### Search over pressure for the wanted lattice parameter a of Si2GeSnO8 (Imm2)

This part of the work searches over pressure for Si2GeSnO8 (Imm2) until its lattice parameter a matches 6.133 Å to within 0.005 Å, using rigid-ion Morse calculations in LAMMPS. For now, the set of settings we can run is limited to 0, 5, 10 and 15 GPa.

At 0 GPa, the starting point, the result is 6.172 Å.
Our current value is too high, and pressure usually shortens the lattice parameters. That tells us which side to search, so the next setting was 10 GPa, giving 6.096 Å.
The linear estimate from the two most recent runs is about 5.1 GPa, so we went to the nearest available setting, 5 GPa. That gives 6.132 Å.
That is within the tolerance, so the search ends here after three runs.